### Which of the crystals of 5 elements has the effective electron mass we want

I used PBE in CP2K 2026.2 to find which of 15 crystals of 5 elements reaches an effective electron mass of 0.197 mₑ. The tolerance was 0.020 mₑ, and each run covered one candidate. The crystal structures had been relaxed beforehand with r2SCAN, a different method from the one used here.

Each candidate's band gap is known from earlier calculations, as follows:

```
candidate               band gap (eV)
HfSiGe2Sn4O16 (Fmmm)             1.28
K3TaNb2B2O12 (Amm2)              2.21
K3Ta2NbB2O12 (Amm2)              2.41
BaSrHfSnO6 (Pmmm)                3.38
BaSrHfSnO6 (P4/n)                4.12
Al4In2SbAs3P2 (Cm)               0.81
ZrSiGeSnO8 (Pmmm)                1.14
BaSrHfSnO6 (P4_2/m)              4.13
ZrHfSnPb3O9 (Pm)                 2.74
LaLuYAlO6 (R3)                   4.02
NaLaZrHfO6 (Cm)                  3.83
Ba2SrSn4PbO12 (I4/mmm)           0.88
BaSrZrHfO6 (F-43m)               3.41
BaSrHfTiO6 (F-43m)               2.43
BaSr2Sn4PbO12 (I4/mmm)           1.16
```

Among crystals of 5 elements, a larger band gap mostly goes with a larger effective electron mass. That is what earlier results show. It guided my choice here.

The first candidate is LaLuYAlO6. Its effective electron mass comes out as 0.565 mₑ.

Too high, so I picked K3TaNb2B2O12, whose band gap is smaller at 2.21 eV. Its result is 0.584 mₑ.

K3TaNb2B2O12 took the result further from the target. That shows the band gap is only a rough guide. Because the last result is too high, Al4In2SbAs3P2 was taken next, as its band gap of 0.81 eV is smaller, and the calculation gives 0.106 mₑ.

The linear estimate from the last two results points to a band gap near 1.08 eV. The closest remaining candidate is ZrSiGeSnO8, with 1.14 eV. Its result is 0.330 mₑ.

From the last two runs, a linear estimate gives a band gap of roughly 0.94 eV. Ba2SrSn4PbO12 has 0.88 eV, the nearest of those left. The result is 0.183 mₑ.

That matches the target of 0.197 mₑ. The search ends with this crystal, after five runs.